# Finding the biaxial strain in the (11-20) plane that gives HfRuP (P-62m) a desired density

The question here is at which biaxial strain in the (11-20) plane the density of HfRuP (P-62m) reaches 11.898 g/cm³, within 0.020 g/cm³. Calculations with PBEsol in VASP 6.6.1 are used to answer it. Calculations are available only at the following settings: -3, -2, -1 and 0 %.

Starting at -3 %, the result is 12.152 g/cm³. With the result too high, we can rely on a simple physical fact: stretching a crystal usually lowers its density. The setting that this suggests next is -1 %, and it gives 11.896 g/cm³. The result at -1 %, 11.896 g/cm³, is close enough to 11.898 g/cm³, so we stop here after two runs.